For WMoSeS3 (Cm), the biaxial strain in the (100) plane is sought at which the effective hole mass equals 0.81 mₑ, with a tolerance of 0.02 mₑ. The values are obtained from calculations with LDA in SIESTA. The atomic positions and cell shapes were taken from earlier relaxations carried out with PBE+D3(BJ). Calculations can be performed only at the following settings: -3, -1.5, 0 and +1.5 %.

The first run, at 0 %, gives 0.72 mₑ. The result lies below the target. Since one run alone does not show which way to go, a further calculation follows at -3 %. It yields 0.95 mₑ.

According to a linear estimate from the last two runs, the target lies at about -1.2 %. The calculation is carried out at -1.5 %, the nearest available setting, and produces 0.80 mₑ. The target is thereby reached within the tolerance, and the search closes after three runs.